# How we picked a crystal by its formation energy from crystals of space group P3m1

Among 12 crystals of space group P3m1, we looked for a crystal whose formation energy came to -0.998 eV/atom, to within 0.020 eV/atom, running PBE+D3(BJ) in GPAW for one candidate at a time.

From earlier calculations we already had the volume per atom of each candidate, listed below.

| candidate | volume per atom (Å³) |
|---|---|
| TiSn3Se6S2 | 23.67 |
| NbSn2Se3S3 | 22.28 |
| Al8Te3Se3S2 | 25.84 |
| V2WMoS8 | 16.94 |
| HfTiSn3Se5S5 | 22.94 |
| Pt2Re2SeS7 | 17.87 |
| ZrAg2WS4 | 18.14 |
| V2W2TeS7 | 17.68 |
| TiSnTe4 | 28.27 |
| ZrSn2Te3SeS2 | 26.58 |
| TaSbF | 18.21 |
| BiTeI | 37.04 |

For crystals of space group P3m1, earlier results suggested that when the volume per atom was larger, the formation energy was mostly higher too. That steered the choice.

1. We started with TiSnTe4, which gave -0.352 eV/atom.
2. Since the result was above the target, we moved to a smaller volume per atom and took V2WMoS8 (16.94 Å³), which gave -0.993 eV/atom.

That matched the target of -0.998 eV/atom, and the search ended after two runs.